## Determination of the biaxial strain in the (0001) plane at which La2Te2S (R-3m) attains a prescribed strain normal to the plane

Calculations with HSE06+D3, performed with VASP 6.6.1, are used to establish at which biaxial strain in the (0001) plane the strain normal to the plane of La2Te2S (R-3m) comes to -1.19 % within 0.20 %. The settings open to calculation are restricted to -3, -1.5, +1.5 and +3 %.

The first run, at -3 %, gives 2.04 %. The value obtained so far is too high. Since a crystal that is stretched in a plane usually gets thinner across it, the next run is made at +1.5 %, which gives -1.11 %. The tolerance is thereby met, and no further runs are needed.